**Worked exercise: finding the biaxial strain in the (0001) plane that gives MnCdSeS (R3m) a chosen mean nearest-neighbour distance**

We want the biaxial strain in the (0001) plane at which MnCdSeS (R3m) has a mean nearest-neighbour distance of 2.6266 Å. A deviation of up to 0.0020 Å is acceptable. The calculations use PBEsol in the unnamed plane-wave code. The calculations are limited to the settings -2, -1, 0, +1 and +2 %.

At +1 %, the calculation gives 2.6387 Å.

We have a value that is too high. It is known that stretching a crystal usually moves its atoms apart. That points the search toward 0 %. With 0 % we obtain 2.6279 Å. The value matches the target within the tolerance. The search is complete after two runs.